# Which of the crystals that contain niobium reaches the wanted volume per atom

This workflow searches 11 crystals that contain niobium for one whose volume per atom equals 14.0 Å³ to within 0.2 Å³, calculating candidates one after another with SevenNet-0 in SevenNet. Already known for every candidate, the mean atomic mass is given in the following table.

| candidate | structure | mean atomic mass (u) |
|---|---|---|
| Nb4NiSi | P4/mcc | 76.40 |
| NbW4MoSi8Ge4 | Amm2 | 79.97 |
| LaNbO4 | P2_1/c | 49.30 |
| Ca2TiNbO6 | P4/mmm | 31.69 |
| NaSrHfNbO6 | F-43m | 47.80 |
| BaNb2PbO6 | I4/mmm | 62.63 |
| TiNb7 | P2/m | 87.28 |
| NbCr2C3 | P-3m1 | 38.82 |
| Hf2Ti2NbC2N3 | Imm2 | 61.17 |
| NbVP2 | Imm2 | 51.45 |
| TaNb2Co8Mo | P3m1 | 77.85 |

Earlier results for crystals that contain niobium indicate that a higher mean atomic mass mostly goes with a larger volume per atom, and the workflow uses this to choose among the candidates.

1. The first calculation, for NbW4MoSi8Ge4, yields 14.5 Å³.
2. Since the result lies above the target, a crystal with a lower mean atomic mass is taken next: Nb4NiSi, at 76.40 u, which gives 16.2 Å³.
3. Against the rule of thumb, the result for Nb4NiSi lies further from the target than before, so the mean atomic mass does not account for everything. The search proceeds. With the last result too high, Hf2Ti2NbC2N3 is chosen next for its lower mean atomic mass of 61.17 u. Its calculation gives 11.0 Å³.
4. The result falls short of the target, so the search moves to BaNb2PbO6, whose mean atomic mass of 62.63 u is higher. It gives 14.1 Å³.

The result matches the target of 14.0 Å³ within the tolerance, so the search stops with this crystal.